Finding the pressure that gives PbSe (rock salt) its target density

We look for the pressure that gives PbSe (rock salt) a density of 8.18 g/cm³, to within 0.03 g/cm³, using PBEsol in the unnamed plane-wave code. The setup allows runs at -2, -1, 0, 0.9 and 2.1 GPa and at no other settings.

Starting point -2 GPa. Result: 8.03 g/cm³.

So far the value is too low, and pressure raises the density. This points to -1 GPa as the next setting. It gives 8.20 g/cm³.

That is within the tolerance. The search takes two runs in total.